# Screening crystals of space group P6/mmm that contain nickel for a prescribed maximum zone-centre phonon frequency without LO shift

Among 9 crystals of space group P6/mmm that contain nickel, one is to be found whose maximum zone-centre phonon frequency without LO shift equals 375.2 cm⁻¹ within a tolerance of 7.0 cm⁻¹. The candidates are calculated one after another, with PET-OMat-S in UPET. For all candidates, the mean atomic mass is known in advance. The values are as follows.

```
candidate,mean atomic mass (u)
SrZrNi10,63.81
ScNi3B2,40.44
CaHfNi10,67.12
LaNi2Si3,56.76
LaNi3Pb2,121.56
BaZrNi10,67.96
SmNi2Si3,58.67
CaZrNi10,59.85
LaNi3Sn2,92.07
```

Earlier results for crystals of space group P6/mmm that contain nickel show a tendency for a higher mean atomic mass to go with a lower maximum zone-centre phonon frequency without LO shift, and this tendency guides the search.

The first candidate chosen is LaNi3Sn2. Its maximum zone-centre phonon frequency without LO shift is calculated as 244.1 cm⁻¹.

A value below the target calls for a crystal with a lower mean atomic mass. The choice falls on SrZrNi10 (63.81 u), which yields 351.4 cm⁻¹.

From a linear estimate based on the last two results, the target should be met at a mean atomic mass near 57.54 u. The closest candidate left is LaNi2Si3, with 56.76 u, for which 369.8 cm⁻¹ is obtained.

The search is concluded here, as this crystal gives the required value.